In this exercise we ask at which biaxial strain in the (001) plane the volume per atom of NbVN2 (Pmm2) reaches 10.063 Å³, within 0.020 Å³. We answer the question with r2SCAN calculations in the unnamed plane-wave code. The set of possible settings is fixed: runs can be made at 0, +0.75, +1.5 and +2.25 %, but not at any other value.

A first run at +0.75 % gives a value of 9.834 Å³.

Since the value is too low and stretching a crystal usually gives it more volume, there is no need to test settings on the other side. The next run, at +1.5 %, produces 9.942 Å³.

A straight line through the last two runs reaches the target at about +2.34 %. The nearest available setting is +2.25 %, and it gives 10.052 Å³.

That is close enough to the target of 10.063 Å³, and the search stops after three runs.

For reference, all of these runs are collected in the following table in the order they were made.

| strain (%) | volume per atom (Å³) |
|---|---|
| 0.75 | 9.834 |
| 1.5 | 9.942 |
| 2.25 | 10.052 |